Sought here is a crystal among 12 lead-doped crystals with a maximum gap near the Fermi level of 0.543 eV, within 0.080 eV. Values come from r2SCAN+rVV10 in the unnamed code, one candidate at a time.

Earlier calculations give the distance to the site's neighbours of each candidate:

\begin{tabular}{lrrr}
\hline
candidate & crystal structure & defect & mean distance to neighbours (Å) \\
\hline
CaTiGeO5 & C2/c & Pb-doped, cell of 32 atoms & 2.0260 \\
InCuO2 & R-3m & Pb-doped, cell of 28 atoms & 2.3658 \\
AlInP2 & P-4m2 & Pb-doped, cell of 32 atoms & 2.6870 \\
ScAlInN3 & P-3m1 & Pb-doped, cell of 48 atoms & 2.3511 \\
Sb2Te2Se & R-3m & Pb-doped, cell of 35 atoms & 3.1096 \\
ZnS & zinc blende & Pb-doped, cell of 32 atoms & 2.7487 \\
AgGaS2 & I-42d & Pb-doped, cell of 64 atoms & 2.6484 \\
K2Al2Sb2O7 & P-3m1 & Pb-doped, cell of 26 atoms & 2.0848 \\
CdAg2SnSeS3 & Cm & Pb-doped, cell of 32 atoms & 2.8626 \\
Ga3InS4 & P3m1 & Pb-doped, cell of 32 atoms & 2.6759 \\
RbScO2 & P6\_3/mmc & Pb-doped, −4.5\% biaxial strain in the (0001) plane, cell of 32 atoms & 2.2874 \\
AlAgO2 & P6\_3/mmc & Pb-doped, cell of 32 atoms & 2.2929 \\
\hline
\end{tabular}

For lead-doped crystals, a larger distance to the site's neighbours has mostly gone with a smaller maximum gap near the Fermi level in earlier results. The choice is guided by that.

Starting with Pb-doped AlInP2 gives 0.811 eV. Too high. Turning to a larger distance to the site's neighbours, the next candidate is Pb-doped CdAg2SnSeS3 (2.8626 Å), which gives 0.602 eV. With a result matching 0.543 eV, this crystal is the one looked for. It took two runs.